The aim of this search is to find the biaxial strain in the (110) plane at which the volume per atom of TiSiC2 (P-4m2) reaches 11.795 Å³, within 0.020 Å³. The question is answered with rSCAN calculations in VASP. For this question, the available settings are -2, -1, 0, +1 and +2 %. Runs at any setting in between cannot be made.

The first calculation, at +2 %, gives 11.848 Å³.

So far the value is too high. Since stretching a crystal usually gives it more volume, the next setting should lie on the side that corrects this, and 0 % was chosen. It gave 11.707 Å³.

The last two runs define a straight line that crosses the target at about +1.2 %. Of the available settings, +1 % is closest, and it yields 11.783 Å³.

This result lies close enough to the target, so no further runs are needed.